The aim here is to find the strain along [100] under uniaxial stress at which Mg6ZnCdO8 (C2/m) has a volume per atom of 10.30 Å³, within 0.01 Å³, using MACE-MPA-0 calculations in MACE 0.3.16. Calculations can be carried out only at 0, +0.75, +1.5 and +2.25 %, so any answer is restricted to these settings.

At 0 %, the initial run yields 10.21 Å³. Because stretching a crystal usually gives it more volume and the current value is too low, the workflow selects +0.75 % as the next setting. It returns 10.26 Å³.

A straight line through the last two runs reaches the target at about +1.35 %. The nearest available setting is +1.5 %, which gives 10.30 Å³. This lies within the tolerance, so the search ends.